To find a crystal with a formation energy of -1.541 eV/atom, within 0.090 eV/atom, among 15 crystals that contain strontium, we calculate the formation energy of the candidates one by one, with MACE-MPA-0 in MACE 0.3.16.

The table below gives the volume per atom of the candidates, as found in earlier calculations.

| candidate | volume per atom (Å³) |
|---|---|
| Sr2I2O (Ibam) | 32.94 |
| SrCaScTcO6 (F-43m) | 12.94 |
| SrLi2TaNbO7 (P4/mmm) | 12.41 |
| Sr2HfNbO6 (P4/mmm) | 13.93 |
| BaSrCu6O8 (Immm) | 14.79 |
| SrBeO2 (Cmcm) | 11.47 |
| BaSrRu2O6 (P4/mmm) | 13.00 |
| Sr3Hf2TaO9 (P4/mmm) | 13.93 |
| Sr2LaTaAs4 (C2/m) | 26.71 |
| SrTiSnPbO6 (Pmmm) | 13.12 |
| SrCaSb4O12 (P-31m) | 14.47 |
| SrMg2As2 (P-3m1) | 25.42 |
| Sr6SiGeO2 (Pmma) | 25.67 |
| SrAl2PbO6 (R32) | 11.10 |
| SrRu2PbO6 (Pmma) | 12.65 |

Earlier results for crystals that contain strontium show that those with a larger volume per atom mostly have a higher formation energy, and this guides the choice. First we calculate SrLi2TaNbO7 and obtain -2.864 eV/atom. That is too low, so we turn to a crystal with a larger volume per atom: SrMg2As2, whose volume per atom is 25.42 Å³. It gives -0.968 eV/atom. We are above the target, so we move to a smaller volume per atom and take BaSrCu6O8 (14.79 Å³). The result is -1.237 eV/atom. That is too high, so we turn to a crystal with a smaller volume per atom: SrRu2PbO6, whose volume per atom is 12.65 Å³. It gives -1.505 eV/atom. This is the crystal we were looking for, and the search ends here.